## Selection among crystals of three elements by minimum direct gap

A crystal is sought among 10 crystals of three elements whose minimum direct gap lies within 0.10 eV of 0.41 eV. The candidates are calculated in turn with PBE, run in VASP. Values of mean nearest-neighbour distance, known from earlier calculations, are as follows for each candidate.

| candidate | structure | mean nearest-neighbour distance (Å) |
|---|---|---|
| GeCO4 | F-43m | 1.44 |
| TiCO4 | I4_1/amd | 1.50 |
| ZnSiN2 | Pna2_1 | 1.83 |
| K5Sr2P3 | Fmmm | 3.32 |
| CsRbI8 | Pc | 3.10 |
| Al2AsP | R3m | 2.41 |
| MgZn2Se3 | P3m1 | 2.50 |
| Li7Au2N3 | R-3m | 2.05 |
| BaMg2Sb2 | P-3m1 | 3.05 |
| Rb2PtI6 | Fm-3m | 3.01 |

For crystals of three elements, earlier results suggest that a larger mean nearest-neighbour distance usually comes with a smaller minimum direct gap, so the choice follows that trend.

We start with Li7Au2N3, which gives 0.67 eV. This is too high, so a crystal with a larger mean nearest-neighbour distance is taken next: Al2AsP, with 2.41 Å. It gives 2.11 eV. With Al2AsP, the value went in the wrong direction. The mean nearest-neighbour distance evidently does not decide the result on its own, and the search goes on. Since the value exceeds the target, we turn to a crystal with a larger mean nearest-neighbour distance, K5Sr2P3 (3.32 Å). Its result is 0.43 eV. With a result this close to 0.41 eV, this crystal is the one looked for, and the search is complete.